Using PBEsol in VASP 6.6.1, I looked for the strain along [0001] under uniaxial stress at which the density of Zn2SeS (R3m) equals 4.827 g/cm³ to within 0.004 g/cm³. Only the following settings could be computed: -1.2, 0, +1.2 and +2.4 %.

The first calculation, at +2.4 %, comes out at 4.770 g/cm³. So far the value was too low. It is well established that stretching a crystal usually lowers its density, so the next setting to try was 0 %, and it gave 4.828 g/cm³. So 0 % does it, giving 4.828 g/cm³. The search needed two runs. By interpolation between the runs, 4.827 g/cm³ itself lies at about +0.04 %.